**TaSiGe (I4mm): adjusting biaxial strain in the (001) plane to reach a given volume per atom**

The aim is to find the biaxial strain in the (001) plane at which TaSiGe (I4mm) has a volume per atom of 16.00 Å³ to within 0.03 Å³, using PBE in VASP. Calculations can only be run at the following settings: -0.75, 0, +0.75 and +1.5 %.

We started at 0 %, which gives 15.61 Å³. So far the result is too low, and stretching a crystal usually gives it more volume. That points to +0.75 %, which gives 15.79 Å³. The last two points, joined by a straight line, meet the target at about +1.63 %. We used +1.5 %, the nearest setting, which gives 15.98 Å³. This is close enough to 16.00 Å³, and the search ends after three runs.

For reference, the table below gives every run in the order it was made.

```
strain (%)	volume per atom (Å³)
0	15.61
0.75	15.79
1.5	15.98
```